Finding the right biaxial strain in the (010) plane for a chosen density in Sr2HfTiO6 (Pmm2)

At which biaxial strain in the (010) plane does the density of Sr2HfTiO6 (Pmm2) reach 6.041 g/cm³, within 0.020 g/cm³? Calculations with PET-OMat-S in UPET 0.3.1 can answer this. Runs were possible at a fixed set of settings only. These were -1.5, 0, +1.5 and +3 %.

We start at 0 %. The result is 6.172 g/cm³.

The current value is too high. Here the physics helps, since stretching a crystal usually lowers its density. The next setting is therefore +1.5 %. It gives 6.044 g/cm³.

This is close enough to the target of 6.041 g/cm³. The search stops after two runs.